**Memo: pressure needed to reach a target volume per atom for ZrNi (Cmcm)**

The task is to locate the pressure at which ZrNi (Cmcm) reaches a volume per atom of 15.221 Å³, with a tolerance of 0.070 Å³. Calculations were done with PBEsol in ABINIT. Runs are available only at 0, 5, 10 and 15 GPa.

Run 1 was made at 0 GPa and gave 16.165 Å³. So far the value is too high, and pressure lowers the volume per atom. On that basis 5 GPa is next. Outcome: 15.668 Å³. On a linear estimate the target lies at about 9.5 GPa. Running at the nearest available setting, 10 GPa, yields 15.238 Å³. The result meets the target (15.221 Å³) within tolerance. Search complete.